This section looks for the share of Ni replaced by Co that brings the mean nearest-neighbour distance of AlNi (CsCl type) to 2.4989 Å within 0.0020 Å. Each run is a PET-OMat-S calculation in UPET. You can pick from 0, 25, 50, 75 and 100 %, and no other settings are possible for the runs.

We start at 50 % and get 2.4873 Å. Too low so far. To see which way the value moves, we try 0 % and get 2.4992 Å. The result lies within the tolerance, which completes the search. For the record, interpolation between runs gives about 1.3 % for exactly 2.4989 Å.